We have 9 crystals that contain zinc and want the one whose formation energy is -1.2999 eV/atom, give or take 0.0600 eV/atom. Using PBE+D3(BJ) in GPAW 26.7.0, we compute the formation energy candidate by candidate.

The mean atomic mass is already known for every candidate, as listed below.

\begin{tabular}{lrr}
\hline
candidate & structure & mean atomic mass (u) \\
\hline
Zn2Sb2Te5 & P-3m1 & 112.48 \\
ZnCdO2 & Cmmm & 52.45 \\
Zn2PI & R3m & 72.16 \\
ZnCdHgS3 & P3m1 & 79.09 \\
Zn2HgBiP & P4mm & 114.26 \\
ZnSiO3 & C2/m & 28.29 \\
ZnCdCl4 & C2/m & 53.27 \\
Sc2Zn2S5 & P-3m1 & 42.33 \\
ZnCu2P2 & I4/mmm & 50.88 \\
\hline
\end{tabular}

Earlier results give a guide for crystals that contain zinc: when the mean atomic mass is higher, the formation energy is mostly higher as well.

Starting with ZnCu2P2, we get 0.0852 eV/atom. The value is too high. Going to a lower mean atomic mass, the next candidate is ZnSiO3 at 28.29 u, giving -2.0057 eV/atom. Drawing a straight line through the two latest results, we expect the target near a mean atomic mass of 35.92 u. We take Sc2Zn2S5 (42.33 u) and get -1.3991 eV/atom. Let's close this search. Our rule and the runs so far tell us the right crystal should sit between 42.33 u and 50.88 u in mean atomic mass. There is no remaining candidate in that interval. Of everything we computed, Sc2Zn2S5 came closest, with -1.3991 eV/atom.